**Searching germanium-doped crystals for a wanted change in volume per atom**

Here we have 11 germanium-doped crystals, and we look for one with a change in volume per atom of 0.50 %, within 0.08 %. The change in volume per atom is calculated for one candidate at a time with PBEsol in CP2K. Here is the distance to the site's neighbours for each candidate, as found in earlier calculations:

| candidate | crystal structure | defect | mean distance to neighbours (Å) |
|---|---|---|---|
| Sn2Pb4Te5Se | P3m1 | Ge-doped, cell of 36 atoms | 3.120 |
| InAs | wurtzite | Ge-doped, cell of 36 atoms | 2.559 |
| CaCuAs | P6_3/mmc | Ge-doped, cell of 24 atoms | 2.381 |
| Al2AsP | P-4m2 | Ge-doped, cell of 32 atoms | 2.458 |
| Ti2SnC | P6_3/mmc | Ge-doped, +1.6% biaxial strain in the (0001) plane, cell of 32 atoms | 3.047 |
| SnTe | rock salt | Ge-doped, cell of 32 atoms | 2.972 |
| AlIn3P4 | P-43m | Ge-doped, cell of 32 atoms | 2.465 |
| AlInSbAs | P3m1 | Ge-doped, cell of 36 atoms | 2.681 |
| Ti5Si3 | P6_3/mcm | Ge-doped, cell of 32 atoms | 2.733 |
| CaLi2SiO4 | I-42m | Ge-doped, cell of 32 atoms | 1.778 |
| ZnSnSb2 | I-42d | Ge-doped, cell of 40 atoms | 2.724 |

To choose well, we use what earlier results show for germanium-doped crystals, namely that a larger distance to the site's neighbours mostly comes with a smaller change in volume per atom.

1. First we calculate Ge-doped Sn2Pb4Te5Se and get a change in volume per atom of -0.97 %.
2. Too low. So we look for a smaller distance to the site's neighbours and choose Ge-doped AlInSbAs, at 2.681 Å. Its result is 0.48 %.

This crystal meets the target of 0.50 %, so no more candidates need to be checked. In total the search took two runs.